Using PBE in GPAW 26.7.0, I searched for the share of Zr replaced by Ta that brings the density of ZrC (rock salt) to 6.7 g/cm³, within 0.4 g/cm³. Runs can be done at 0, 25, 50, 75 and 100 % and at no other setting.

I began with a run at 50 % and got 10.2 g/cm³.

The result lies above the target, but one run says nothing about the direction, so I added a run at 100 %. That gave 14.3 g/cm³.

A linear estimate from the last two runs points to about 7 %. I used 0 %, the closest available setting, and it gave 6.6 g/cm³.

Since this lies within the tolerance, no further runs were needed. The search took three runs in total.